Our candidates are 12 crystals that contain niobium. The goal is a density of states near the Fermi level of 1.049 states/eV per atom, within 0.020 states/eV per atom. Each calculation uses r2SCAN in VASP and covers one crystal.

Earlier calculations give the volume per atom of each candidate. Here they are.

| candidate | volume per atom (Å³) |
|---|---|
| Ti4NbN5 (I4/m) | 9.787 |
| NbB2 (P6/mmm) | 9.345 |
| Ti3NbMoN5 (I4mm) | 9.921 |
| Ti5NbC3 (P31m) | 13.359 |
| TiNbCN (P4mm) | 10.471 |
| Nb3Mo (Fm-3m) | 17.250 |
| ScNbSi (Fmmm) | 17.633 |
| ZrNbC (P3m1) | 15.452 |
| Nb3Co3Si2GeSn (Pm) | 15.463 |
| NbMoN2 (Pmma) | 10.406 |
| NbSi2C3 (P3m1) | 11.654 |
| TaNbW2Si5 (Cm) | 14.844 |

Earlier results for crystals that contain niobium link the two properties: a larger volume per atom mostly comes with a higher density of states near the Fermi level. This holds for crystals that contain niobium, and we use it to guide the choice. First up is NbMoN2, with a density of states near the Fermi level of 0.441 states/eV per atom. This is too low, so we go to a crystal with a larger volume per atom. That is Nb3Mo, with 17.250 Å³. Its result is 1.057 states/eV per atom. This is the crystal we were looking for.